The task is to find the biaxial strain in the (0001) plane at which Si7SnC8 (R3m) has a strain normal to the plane of 0.227 %, within 0.020 %. I use PET-OMat-S+D3(BJ) in UPET for the calculations. For this exercise, runs are possible at -1, -0.5, +0.5 and +1 % only.

I begin with +0.5 %, which yields −0.101 %. The current result is too low. I use the fact that a crystal that is stretched in a plane usually gets thinner across it to choose the side, and run −0.5 %. The result is 0.113 %.

Drawing a straight line through the last two results, I expect the target near −1.03 %. I run the closest available setting, −1 %, and get 0.235 %. This is within the tolerance of the target, so I stop here after three runs.

The table below lists all the runs I have just described, in the order in which I made them.

| strain (%) | normal strain (%) |
|---|---|
| 0.5 | −0.101 |
| −0.5 | 0.113 |
| −1 | 0.235 |